The aim is to find the share of P replaced by As at which AlIn3SbP3 (Amm2) has a band gap of 0.290 eV, within 0.020 eV. The band gap is calculated with r2SCAN in VASP. Calculations are available only at 0, 33.3, 66.7, 83.3 and 100 %.

At 0 %, the first run yields 0.665 eV. Settings on only one side remain after the first run, at an extreme setting, returned a value that is too high. Running 33.3 % next gives 0.525 eV.

Drawing a straight line through the last two results gives about 89 % for the target. We use 83.3 %, the nearest available setting, and obtain 0.329 eV. A linear estimate from the last two runs places the target near 93 %. The closest setting that can be run is 100 %, and it gives 0.277 eV. The target value 0.290 eV is reached within the tolerance, which ends the search.